**Searching among boron-doped crystals that contain nitrogen for a wanted change in volume per atom**

The goal is to find which of 10 boron-doped crystals that contain nitrogen has a change in volume per atom of 1.09 %, within 0.20 %. The change in volume per atom is calculated with SevenNet-0 in SevenNet, one candidate at a time. The next table shows one value per candidate. It is the distance to the site's neighbours, taken from earlier calculations.

```
candidate  crystal structure                     defect  mean distance to neighbours (Å)
Zr3Si3N8                  R3  B-doped, cell of 28 atoms                           1.7291
Si2GeN4               P2_1/m  B-doped, cell of 28 atoms                           1.6207
Hf5C2N3                 R-3m  B-doped, cell of 30 atoms                           2.3526
HfTi2N3               I4/mmm  B-doped, cell of 30 atoms                           2.2527
Si2N2O                Cmc2_1  B-doped, cell of 30 atoms                           1.5697
Hf4CN3                  R-3m  B-doped, cell of 32 atoms                           2.3162
Hf3CN2                  P2/m  B-doped, cell of 24 atoms                           2.3171
ZrHf3C3N                 R3m  B-doped, cell of 32 atoms                           2.3597
AlGaInN3                P3m1  B-doped, cell of 24 atoms                           1.7570
Ge2SiN4                  R3m  B-doped, cell of 28 atoms                           1.7702
```

Among boron-doped crystals that contain nitrogen, a larger distance to the site's neighbours mostly goes with a larger change in volume per atom. This is known from earlier results. It helps us choose the next candidate.

1. The search begins with B-doped Hf3CN2. Its change in volume per atom is 1.65 %.
2. This result is too high. So the next candidate should have a smaller distance to the site's neighbours. I chose B-doped Hf4CN3, with a distance to the site's neighbours of 2.3162 Å. It gives 1.14 %.

The result lies within the tolerance. This crystal is the answer, found after two runs.